The question is at which strain along [001] under uniaxial stress the band gap of Ca3SbN (Pm-3m) reaches 0.58 eV, within 0.01 eV. This is answered by calculations with SCAN in VASP. The crystal structures had been relaxed beforehand with PBEsol, a different method from the one used here. Apart from 0, +1.2, +2.4 and +3.6 %, no settings are accessible to the runs.

At 0 %, a value of 0.61 eV is obtained.
+2.4 % was taken next, giving 0.55 eV. This follows because the first run, made at an extreme setting, was too high, so only settings on one side were left.
A straight line through the last two runs reaches the target at about +1.2 %. The nearest available setting is +1.2 %, which gives 0.58 eV.
This falls within the tolerance, so the search is complete after three runs.